Among 10 films that contain germanium, the search is for a crystal with a minimum direct gap of 4.124 eV, allowing 0.100 eV. Each candidate's minimum direct gap is computed in turn with HSE06 in the unnamed code. Earlier calculations provide the mean nearest-neighbour distance of each candidate, as listed below.

```
candidate          crystal structure    film  mean nearest-neighbour distance (Å)
GeN2(001)                       Pa-3  11.7 Å                                 1.61
Ag2GeTeS2(100)                  Imm2   8.3 Å                                 2.35
MgGeO3(10-11)                    R-3  16.4 Å                                 1.87
MgAg2GeTe4(100)                I-42m   6.3 Å                                 2.64
ZrGe2O6(10-11)                 P-31m  12.4 Å                                 1.86
K2Ge2Pb2O7(10-10)                P-3  10.0 Å                                 1.95
CdGeN2(010)                   Pna2_1  13.7 Å                                 1.92
Ga2GeTe(110)                   I-42d   4.2 Å                                 2.50
SrGeF6(110)                    Fm-3m  11.9 Å                                 1.87
ZnGeO3(10-11)                    R-3   4.1 Å                                 1.88
```

In films that contain germanium, as earlier calculations show, a larger mean nearest-neighbour distance mostly coincides with a smaller minimum direct gap. The search takes this tendency as its guide.

The first candidate is MgGeO3(10-11), whose minimum direct gap comes out as 4.351 eV. With the value above the target, CdGeN2(010) is chosen for its larger mean nearest-neighbour distance of 1.92 Å. Its result is 2.245 eV. The last result lies below the target, which points to a crystal with a smaller mean nearest-neighbour distance. ZnGeO3(10-11), at 1.88 Å, produces 4.059 eV. This crystal is therefore the one sought, and the search ends here.